### Density across crystals that contain oxygen: finding a match to the target

The aim is to find, among 12 crystals that contain oxygen, a crystal whose density is 5.945 g/cm³ to within 0.100 g/cm³. Each candidate is calculated in turn with PBEsol using GPAW.

The mean atomic mass is already known for every candidate and is listed below.

```
candidate           mean atomic mass (u)
SiSn3O8 (R-3)                      42.68
BaAg2O2 (P-3m1)                    77.01
HfNbO4 (I4_1/a)                    55.90
HfSi3O8 (Cmmm)                     32.56
MgTa2SiO8 (P2)                     45.19
CaHf2PbO6 (P4/mmm)                 70.03
TiCo2SnO6 (R3)                     38.04
NbIr2RuO8 (Cmm2)                   58.87
BiSbO4 (P-4m2)                     65.79
ZrSiO4 (I4_1/a)                    30.55
ZnAl2O4 (spinel)                   26.19
BaCu2O2 (I4_1/amd)                 59.28
```

Among crystals that contain oxygen, earlier results indicate that a higher mean atomic mass usually goes with a higher density. That trend is used to guide the search.

The search begins with MgTa2SiO8, for which the density is 7.365 g/cm³.

The result is too high, so a crystal whose mean atomic mass is lower comes next. That is ZrSiO4 (30.55 u), which gives 5.185 g/cm³.

Drawing a straight line through the two most recent results suggests a mean atomic mass near 35.65 u, so the next candidate is TiCo2SnO6, with 38.04 u, which yields 5.971 g/cm³.

This is the crystal we were looking for, so the search stops here.